For LiInSe2 (Pna2_1), we look for the thickness of a film with (010) faces that gives an electron affinity of 3.732 eV, accepting a deviation of 0.020 eV. The runs are done with the unnamed code at the r2SCAN+rVV10 level. Keep in mind that calculations are possible at 4.3, 8.6, 12.8 and 17.1 Å and at no other settings.

Run 1 is made at 12.8 Å. Result: 4.021 eV. This is too high, and one point alone does not tell us which way to move. The second run, at 4.3 Å, gives 3.735 eV. Since this value is within the tolerance, we stop here, after two runs.